## Screening the band gap of crystals with the cubic perovskite structure that contain fluorine

The search covers 9 crystals with the cubic perovskite structure that contain fluorine, looking for a band gap of 3.2 eV with a tolerance of 0.3 eV. Each candidate is calculated separately with PBE in GPAW. Structural relaxation preceded these calculations and used PBEsol. The search can draw on the mean atomic mass, which is known for every candidate:

| candidate | mean atomic mass (u) |
|---|---|
| CsMgF3 | 43 |
| CsCaF3 | 46 |
| CsCdF3 | 60 |
| TlSnF3 | 76 |
| CsSrF3 | 56 |
| NaMgF3 | 21 |
| CsHfF3 | 74 |
| CsMnF3 | 49 |
| CsPbF3 | 79 |

Earlier results for crystals with the cubic perovskite structure that contain fluorine show that those with a higher mean atomic mass mostly have a smaller band gap, and this guides the choice of candidates.

NaMgF3 comes first and gives 6.1 eV.

The next candidate, CsMgF3, has a higher mean atomic mass of 43 u, chosen because the last result was too high. Its result is 7.1 eV.

Against the rule of thumb, the value for CsMgF3 is further from the target than before. The mean atomic mass is therefore not all that counts, and further candidates follow. With the result above the target, the search moves to a higher mean atomic mass and takes TlSnF3 (76 u), which gives 0.4 eV.

A linear estimate from the last two results places the target near a mean atomic mass of 62 u. The closest remaining candidate is CsCdF3 (60 u), which yields 3.3 eV.

This is the crystal that matches 3.2 eV, found after four runs.